Target: Fermi velocity of 5.050 ×10⁵ m/s (tolerance 0.070 ×10⁵ m/s). Candidates: 8 crystals of space group P-3m1. Method: rVV10, VASP, one candidate per run.

Known values of mean atomic mass for all candidates:

```
candidate	mean atomic mass (u)
VSe2	69.63
FePd2	89.56
TiSe2	68.60
FeCo2	57.90
CrTe2	102.40
FePt2	148.67
CrSe2	69.98
NbSe2	83.62
```

For crystals of space group P-3m1, earlier results indicate that the Fermi velocity is mostly higher where the mean atomic mass is higher. Candidates are selected accordingly. For FePd2, the first candidate, the calculation gives 4.091 ×10⁵ m/s. This is too low, so a crystal with a higher mean atomic mass is next: CrTe2, with 102.40 u. It gives 5.053 ×10⁵ m/s. This crystal fits the search, which ends after two runs.